For LiO (P6_3/mmc), we search for the biaxial strain in the (0001) plane that brings the density to 2.42 g/cm³, allowing a deviation of 0.01 g/cm³. All runs use PBEsol in VASP. Only the following settings are available for runs: -1.5, -0.75, 0, +0.75 and +1.5 %.

At 0 %, the starting point, the result is 2.38 g/cm³. Our current result is too low. We know that stretching a crystal usually lowers its density, and this tells us to move to -1.5 %. There the value is 2.45 g/cm³.

If the value changes linearly, the target lies at about -0.86 %. So we take -0.75 %, the nearest setting, and find 2.42 g/cm³. The value falls within the tolerance, so no further runs are needed. In all, the search took three runs.